We search 12 bismuth-doped crystals for a change in volume per atom of 0.7 %, allowing 0.1 % either way. One candidate at a time, the change in volume per atom is calculated with PBEsol in GPAW 26.7.0.

Here are the values of distance to the site's neighbours for the candidates, known from earlier calculations.

| candidate | crystal structure | defect | mean distance to neighbours (Å) |
|---|---|---|---|
| PbTe | NiAs type | Bi-doped, cell of 32 atoms | 3.19 |
| Ge2TeSe | R3m | Bi-doped, cell of 32 atoms | 2.92 |
| Zn6Be2TeSeS6 | Pm | Bi-doped, cell of 32 atoms | 2.57 |
| GeTe | R3m | Bi-doped, cell of 32 atoms | 2.96 |
| B5Sb2AsP2 | R3m | Bi-doped, cell of 30 atoms | 2.26 |
| Sn2TeSe | R-3m | Bi-doped, cell of 28 atoms | 3.07 |
| RuSb2 | Pnnm | Bi-doped, cell of 24 atoms | 2.90 |
| PbSe | rock salt | Bi-doped, cell of 32 atoms | 2.99 |
| Si2Ge3SnN8 | Pm | Bi-doped, cell of 28 atoms | 2.16 |
| GePb | P3m1 | Bi-doped, cell of 24 atoms | 3.56 |
| Na5Li3 | Im-3m | Bi-doped, cell of 32 atoms | 3.27 |
| Si2GeSn | R3m | Bi-doped, cell of 28 atoms | 2.68 |

We can use what earlier results tell us about bismuth-doped crystals. In these, the ones with a larger distance to the site's neighbours mostly have a smaller change in volume per atom, and this steers the search. First up is Bi-doped PbTe. Its change in volume per atom is -0.3 %. The value lies below the target, so we turn to Bi-doped Ge2TeSe, whose distance to the site's neighbours of 2.92 Å is smaller. It comes out at -0.6 %. Here the rule of thumb did not hold, since Bi-doped Ge2TeSe moved the result away from the target. The distance to the site's neighbours is only part of the picture, and the search continues. We are too low, which points to a crystal with a smaller distance to the site's neighbours. With 2.57 Å, Bi-doped Zn6Be2TeSeS6 fits, and it gives 2.8 %. That is too high, so next we take a crystal with a larger distance to the site's neighbours: Bi-doped RuSb2, whose distance to the site's neighbours is 2.90 Å. It gives 0.7 %. That makes this crystal the one we wanted, and the search is done.